# Finding the pressure that gives WMoO6 (P4/mmm) a chosen density

We look for the pressure that brings the density of WMoO6 (P4/mmm) to 5.926 g/cm³, within 0.030 g/cm³, using r2SCAN calculations in the unnamed code. The accessible settings are limited to 0, 3, 6 and 12 GPa.

Starting at 0 GPa, the result is 5.717 g/cm³. The result so far is too low. As pressure raises the density, the search moves to 6 GPa, which yields 5.852 g/cm³. A straight line through the last two runs reaches the target at about 9.3 GPa. The nearest available setting is 12 GPa, which gives 5.978 g/cm³. Neither 6 GPa nor 12 GPa, which are neighbours, gives a result within the tolerance of the target, although 5.926 g/cm³ lies between their results. The best is 12 GPa at 5.978 g/cm³. Interpolating linearly gives about 9.5 GPa for the target.

In order, the runs were as follows.

```json
[
  {"pressure (GPa)": 0, "density (g/cm³)": 5.717},
  {"pressure (GPa)": 6, "density (g/cm³)": 5.852},
  {"pressure (GPa)": 12, "density (g/cm³)": 5.978}
]
```